**Selection by net spin moment per atom within crystals of the Cu3Au type**

The task is to identify, among 11 crystals of the Cu3Au type, one with a net spin moment per atom of 1.611 μB within 0.050 μB. Calculations with LDA in PySCF are carried out for one candidate at a time. Structural relaxation had been carried out in advance with PBEsol, and the resulting geometries were used as given.

Earlier calculations provide the density of states near the Fermi level for every candidate, as set out in the following table.

| candidate | DOS within 0.2 eV of the Fermi level (states/eV per atom) |
|---|---|
| GdPt3 | 0.66 |
| GdIr3 | 1.01 |
| Fe3Ge | 0.81 |
| CoNi3 | 1.50 |
| Ni3Pt | 1.61 |
| Fe3Pt | 1.08 |
| GdSn3 | 0.48 |
| Mn3Pt | 1.22 |
| GdRu3 | 1.34 |
| FeCo3 | 1.02 |
| FeNi3 | 0.70 |

For crystals of the Cu3Au type, a higher density of states near the Fermi level has mostly been accompanied by a smaller net spin moment per atom in earlier results. This relation is used to direct the search.

The first candidate is GdPt3, whose net spin moment per atom comes out as 1.757 μB. Because the result is too high, a candidate with a higher density of states near the Fermi level followed, namely Fe3Ge with 0.81 states/eV per atom. The calculated value is 1.605 μB. This crystal meets the requirement, and the search is accordingly closed.